Sought: the biaxial strain in its plane at which CuTe2Cl (single layer) has an ionisation energy of 5.996 eV, within 0.009 eV. Calculations with HSE06+D3(BJ) in VASP. Before these calculations, all structures were relaxed with PBEsol. The available settings are limited to 0, +1.2, +2.4 and +3.6 %.

At 0 %: 5.851 eV. The first run used the extreme setting, and its value was too low, so only settings on one side remain. Next is +2.4 %, giving 6.002 eV.

That matches 5.996 eV within tolerance, and the search stops here, after two runs. Exactly 5.996 eV lies at about +2.30 %, interpolated between runs.